A crystal with a minimum direct gap of 0.31 eV (tolerance 0.05 eV) is sought among 11 crystals that contain gallium. Each candidate is calculated in turn, using PBEsol in PySCF 2.15.1. The calculations used structures previously relaxed with r2SCAN.

The candidates are listed with their known mean atomic masses:

| candidate | structure | mean atomic mass (u) |
|---|---|---|
| Y5GaN6 | P-6m2 | 50 |
| Al3GaIn2P6 | P3m1 | 47 |
| Ga2AsP | P-4m2 | 61 |
| Al3GaIn2N6 | P3m1 | 39 |
| Sc5GaN6 | P-6m2 | 32 |
| YSc4GaN6 | P2/m | 35 |
| Ga4SbP3 | P-43m | 62 |
| ScGa2In3N6 | C2/m | 51 |
| Ga4AsP3 | P-43m | 56 |
| Al3GaIn2As6 | P3m1 | 69 |
| GaAl3N4 | P-43m | 26 |

For crystals that contain gallium, a higher mean atomic mass has mostly been found together with a smaller minimum direct gap in earlier results. The next candidate was selected on this basis. For Ga4AsP3, taken first, the minimum direct gap is found to be 1.19 eV. Since the result is too high, Al3GaIn2As6 follows, its mean atomic mass being higher at 69 u. It gives 0.20 eV. To raise the value, Ga4SbP3 is calculated (mean atomic mass 62 u, lower): 0.31 eV. This result meets the target of 0.31 eV, so the crystal sought has been found, after three runs.